Matching a target density within crystals of space group P6_3/mmc

To find which of 13 crystals of space group P6_3/mmc has a density of 9.321 g/cm³ within 0.400 g/cm³, candidates are calculated one at a time with PBE in VASP. The mean atomic mass of each candidate is already known and is listed below:

\begin{tabular}{lr}
\hline
candidate & mean atomic mass (u) \\
\hline
Na3Sb & 47.68 \\
InAg2 & 110.19 \\
CsScCl3 & 56.84 \\
GaNi2 & 62.37 \\
Ag2B3 & 49.63 \\
Hf4AlN3 & 97.87 \\
Sc3Cd & 61.82 \\
GaPb3 & 172.83 \\
TlCuO2 & 74.98 \\
AlP & 28.98 \\
Ta3C2 & 113.37 \\
Al3In & 48.94 \\
Ba3BiAs & 139.18 \\
\hline
\end{tabular}

For crystals of space group P6_3/mmc, earlier results suggest that the density is mostly higher where the mean atomic mass is higher. The choice of candidates follows this trend.

The search starts with GaNi2, whose density comes out as 8.684 g/cm³. The result is below the target. The next candidate, TlCuO2, has a higher mean atomic mass of 74.98 u and gives 7.729 g/cm³. The result for TlCuO2 moved away from the target, against the rule of thumb, so the mean atomic mass is not all that counts. The search continues. To bring the value up, a crystal with a higher mean atomic mass is chosen: InAg2, at 110.19 u. It gives 9.258 g/cm³. This crystal is the one that was looked for, so the search ends after three runs.